The task is to find which of 12 crystals that contain titanium has an effective hole mass of 3.241 mₑ, within 0.100 mₑ. The effective hole mass is computed with mBJ in VASP 6.6.1, one candidate at a time. Before these calculations, all structures had been relaxed with r2SCAN. Earlier calculations give the following values of minimum direct gap for the candidates:

| candidate | structure | minimum direct gap (eV) |
|---|---|---|
| ZrTiSn2O6 | P4mm | 2.43 |
| Zr2HfTiO8 | Cmm2 | 3.61 |
| TiSi2O6 | C2 | 5.16 |
| ScTi2AuO6 | I-42m | 1.30 |
| Ba3Ti2SnO9 | P4/mmm | 2.88 |
| CaTi2PbO6 | P4/mmm | 2.32 |
| Ti2ZnGeO6 | R3 | 2.07 |
| Ba3TiSn2O9 | P4/mmm | 2.78 |
| BaSr2Ti3O9 | P-3m1 | 2.97 |
| TiCoBi | half-Heusler | 1.59 |
| ZrTiGe2O6 | P4mm | 3.20 |
| Ti2GeO6 | C222 | 4.65 |

We rely on a trend seen earlier for crystals that contain titanium: where the minimum direct gap is larger, the effective hole mass is mostly larger as well. This helps decide which candidate comes next.

The calculation for ZrTiGe2O6, our first candidate, returns 0.794 mₑ. To bring the value up toward the target, we try a larger minimum direct gap. TiSi2O6, at 5.16 eV, gives 3.572 mₑ. According to a straight line through the two most recent results, the target corresponds to a minimum direct gap of about 4.93 eV. The candidate closest to this value is Ti2GeO6, with 4.65 eV, and it produces 3.175 mₑ. This crystal meets the target of 3.241 mₑ within the tolerance, so it is the one we were looking for, found after three runs.